The question is which of 11 crystals that contain gallium has a Debye temperature of 590 K, within 20 K. Candidates were calculated one after another with MACE-MPA-0+D3(BJ) using MACE 0.3.16. The mean nearest-neighbour distance of each candidate, as known from earlier calculations, is listed in the following table.

| candidate | structure | mean nearest-neighbour distance (Å) |
|---|---|---|
| AlGa3In2As6 | C222 | 2.50 |
| Al4GaAs5 | Imm2 | 2.45 |
| LaSc2GaO6 | R3 | 2.05 |
| AlGaIn2O6 | P-6m2 | 1.97 |
| GaInAs2 | P3m1 | 2.51 |
| CaAlGa3O7 | P1 | 1.85 |
| GaInSb2 | P3m1 | 2.70 |
| AlGa2InO6 | R3 | 1.94 |
| Ga2In4Sb3P3 | Cm | 2.53 |
| Sc4GaN5 | R-3m | 2.20 |
| GaB3N4 | P-43m | 1.64 |

In the search, use was made of the tendency, seen in earlier results for crystals that contain gallium, of a larger mean nearest-neighbour distance to go mostly with a lower Debye temperature.

The calculation for AlGa3In2As6, taken first, gave 260 K.

This result is too low, so a candidate with a smaller mean nearest-neighbour distance was taken next: LaSc2GaO6, with a mean nearest-neighbour distance of 2.05 Å. It gave 509 K.

Drawing a straight line through the last two results gives a mean nearest-neighbour distance of about 1.90 Å. Calculation of AlGa2InO6, the nearest remaining candidate at 1.94 Å, yielded 579 K.

With this, the sought crystal was found after three runs in total.